To answer at which pressure the lattice parameter c of AlGaPN (R3m) reaches 17.304 Å within 0.020 Å, runs with PBEsol in the unnamed code are carried out. Within this work, runs are possible at 0, 2.5, 5 and 10 GPa and at no other settings.

Starting at 2.5 GPa, the calculation gives 17.389 Å. It is known that pressure usually shortens the lattice parameters. With the present value too high, the next run therefore uses 5 GPa, which yields 17.300 Å.

Since this result is close enough to the target of 17.304 Å, the search ends. Exactly 17.304 Å would follow, by interpolation between the runs, at about 4.89 GPa.